Finding the biaxial strain in the (0001) plane that gives InSb (wurtzite) a target mean nearest-neighbour distance

At which biaxial strain in the (0001) plane does the mean nearest-neighbour distance of InSb (wurtzite) reach 2.7906 Å, within 0.0020 Å? You answer this with PET-OMAD-S calculations in UPET. Only the settings -2, -1, 0, +1 and +2 % are available for runs.

The first run, at +1 %, gives 2.8318 Å. So far the result is too high. We know that stretching a crystal usually moves its atoms apart. This tells us which side to search, and the next run uses 0 %, which gives 2.8199 Å.

A straight line through the last two runs reaches the target at about -2.5 %. The nearest available setting is -2 %, which gives 2.7908 Å. That meets the target within the tolerance. The search ends here, after three runs.